## Screening crystals of space group P2_1/m for a target value of longitudinal speed of sound

The question here is which of 8 crystals of space group P2_1/m has a longitudinal speed of sound of 5.906 km/s, within 0.200 km/s. The longitudinal speed of sound is calculated with PBEsol in the unnamed code, for one candidate at a time. Earlier calculations provide the volume per atom for every candidate, as collected below.

\begin{tabular}{lr}
\hline
candidate & volume per atom (Å³) \\
\hline
Mg2CdO3 & 10.6 \\
YAl2N3 & 10.6 \\
GeSn2N4 & 15.2 \\
Th2BrN2Cl & 19.6 \\
YSc2N3 & 12.2 \\
La2Si2O7 & 14.6 \\
ZrInAgTe3 & 28.0 \\
BaSeO3 & 17.0 \\
\hline
\end{tabular}

Earlier results for crystals of space group P2_1/m show that those with a larger volume per atom mostly have a lower longitudinal speed of sound. This guides the choice among the candidates. For the first candidate, Mg2CdO3, the longitudinal speed of sound is found to be 6.904 km/s. Since the result exceeds the target, we turn to a larger volume per atom and take La2Si2O7, with 14.6 Å³, which gives 5.806 km/s. This is the crystal that was sought, and the search ends here.